### Finding the pressure that gives GeBi2Te4 (R-3m) a desired minimum direct gap

We ask at which pressure the minimum direct gap of GeBi2Te4 (R-3m) reaches 0.438 eV, within 0.010 eV, and answer this with rev-vdW-DF2 calculations in VASP 6.6.1. The crystal structures had been relaxed with rVV10 before these calculations. Runs are available at 0, 2, 4 and 8 GPa and at no other settings.

Our first calculation was done at 8 GPa. It yields 0.291 eV. Because the first run was already at a limit of the range and came out too low, the remaining choices all fall on one side. 2 GPa was next in line and produced 0.441 eV.

The result falls within the tolerance, so this setting is the one we keep. If we interpolate between the calculated points, a value of exactly 0.438 eV corresponds to about 2.12 GPa.